Which of 10 crystals of the Cu3Au type has an elastic constant C11 of 60 GPa, within 8 GPa? Candidates were calculated one after another with MACE-MPA-0 in MACE. For each candidate, the table below lists the volume per atom from earlier calculations.

```json
[
  {"candidate": "AlCo3", "volume per atom (Å³)": 11.3},
  {"candidate": "Rh3Mo", "volume per atom (Å³)": 14.4},
  {"candidate": "MgPb3", "volume per atom (Å³)": 29.3},
  {"candidate": "LiPt3", "volume per atom (Å³)": 14.4},
  {"candidate": "LiGa3", "volume per atom (Å³)": 17.0},
  {"candidate": "YIn3", "volume per atom (Å³)": 25.1},
  {"candidate": "LaIn3", "volume per atom (Å³)": 27.5},
  {"candidate": "CaPb3", "volume per atom (Å³)": 30.3},
  {"candidate": "SrPb3", "volume per atom (Å³)": 32.1},
  {"candidate": "La3Al", "volume per atom (Å³)": 30.9}
]
```

The choice of the next candidate was based on earlier results for crystals of the Cu3Au type, in which a larger volume per atom mostly accompanies a lower elastic constant C11. For AlCo3, the first candidate, the calculated elastic constant C11 is 185 GPa. Being too high, the value calls for a larger volume per atom. For LiGa3, with 17.0 Å³, the result is 63 GPa. The search among crystals stopped here, with the sought crystal identified after two runs.